The target is a volume per atom of 14.506 Å³ for Ca3ZnF8 (Cmmm), with a tolerance of 0.050 Å³. Runs with PBEsol in VASP are made at different values of the biaxial strain in the (100) plane until it is met. The accessible settings are limited to -3.6, -2.4, -1.2 and 0 %.

A first run at 0 % gives 14.627 Å³. So far the value is too high. The relevant fact is that stretching a crystal usually gives it more volume. Accordingly, -2.4 % is tried next. Its result is 14.117 Å³. The target lies between the results at -2.4 % and 0 %. The next run is therefore at -1.2 %, between the two. It gives 14.372 Å³. The neighbouring settings -1.2 % and 0 % bracket the target of 14.506 Å³. Neither result lies within the tolerance. The closer of the two is 0 %, with 14.627 Å³. A straight line between the two results reaches the target at about -0.6 %.